Among 8 crystals of space group P-43m, one is sought whose effective electron mass lies within 0.01 mₑ of 0.13 mₑ. Each candidate is calculated in turn with MS2 in GPAW. Geometries were taken from a prior relaxation with PBEsol.

Values of band gap from earlier calculations are given for all candidates in the table below.

| candidate | band gap (eV) |
|---|---|
| Ga3AlN4 | 2.507 |
| Na2Cd3Se4 | 1.345 |
| Na2Cd3Te4 | 1.274 |
| CaZn3O4 | 1.512 |
| MgZn3O4 | 1.345 |
| AlB3N4 | 4.049 |
| AlIn3N4 | 0.524 |
| Si3SnC4 | 1.937 |

Earlier work on crystals of space group P-43m shows that a larger band gap is mostly found together with a larger effective electron mass, and this is used to direct the search.

Candidate 1: CaZn3O4. Result: 0.24 mₑ.

Too high. Moving to a smaller band gap, the search takes AlIn3N4, whose band gap is 0.524 eV, and obtains 0.07 mₑ.

Estimate (straight line through the last two results): band gap about 0.873 eV. Nearest remaining: Na2Cd3Te4 (1.274 eV). Result: 0.13 mₑ.

This crystal is therefore the one sought, and no further candidates are examined.